To find the pressure at which the lattice parameter c of Ni4SiGe3 (Pm) comes to 5.5798 Å, give or take 0.0050 Å, I did a series of PET-OMAD-S runs in UPET 0.3.1. Runs are possible at 0, 1.5, 3 and 6 GPa and at no other settings.

At 1.5 GPa the result is 5.6526 Å. The result so far is too high. Since pressure usually shortens the lattice parameters, I moved to 3 GPa, which gives 5.6263 Å. The linear estimate from the last two points is about 5.7 GPa. I ran the closest available setting, 6 GPa, and got 5.5765 Å. The target of 5.5798 Å is met within the tolerance, and the search stops.